Our question is which of 9 crystals of space group Pmm2 has a density of 6.293 g/cm³, allowing a tolerance of 0.060 g/cm³. We calculate the density with MACE-MPA-0 in MACE 0.3.16, one candidate after another. Before calculating anything, we collect the known mean atomic mass of every candidate in a table.

| candidate | mean atomic mass (u) |
|---|---|
| Ca2TiRuO6 | 33 |
| YGaIn2P4 | 64 |
| CdCuSeS | 72 |
| KLuZr2O6 | 49 |
| Mg2CdPb | 92 |
| TaVC2 | 64 |
| SnPbSeS | 109 |
| YGaIn2As4 | 86 |
| YGaIn2Sb4 | 109 |

A helpful pattern comes from earlier results for crystals of space group Pmm2: when the mean atomic mass is higher, the density is mostly higher too. We use this to decide where to look.

We begin with Ca2TiRuO6, whose density comes out as 4.466 g/cm³. This is too low, so we next try a crystal with a higher mean atomic mass: YGaIn2P4, whose mean atomic mass is 64 u. It gives 5.107 g/cm³. Since the result is too low, the next candidate should have a higher mean atomic mass. YGaIn2As4, at 86 u, gives 6.192 g/cm³. Estimate by straight line: mean atomic mass ≈ 88 u. Next Mg2CdPb (92 u): 6.278 g/cm³. This crystal therefore meets the target of 6.293 g/cm³ within the tolerance, and the search stops after four runs.